**Selection of a crystal by band gap from crystals of space group C2/m**

Which of 11 crystals of space group C2/m has a band gap of 0.56 eV within 0.10 eV is determined by PBEsol calculations in the unnamed plane-wave code, one candidate at a time. Earlier calculations provide the shortest interatomic distances below for the candidates.

| candidate | shortest distance (Å) |
|---|---|
| WP2 | 2.19 |
| LiMnO2 | 1.91 |
| TiO2 | 1.76 |
| TiO | 1.97 |
| Nb2O5 | 1.78 |
| Ba2TaBiO6 | 1.99 |
| Sc2Si2O7 | 1.62 |
| SiAs | 2.33 |
| Si | 2.32 |
| As2Se3 | 2.45 |
| Bi | 3.22 |

Earlier results for crystals of space group C2/m show that those with a larger shortest interatomic distance mostly have a smaller band gap, which guides the choice. First, TiO2 is calculated: 2.81 eV. Since the value exceeds the target, As2Se3 follows, with a larger shortest interatomic distance (2.45 Å) and a result of 0.55 eV. This lies within tolerance, so this crystal is the one sought.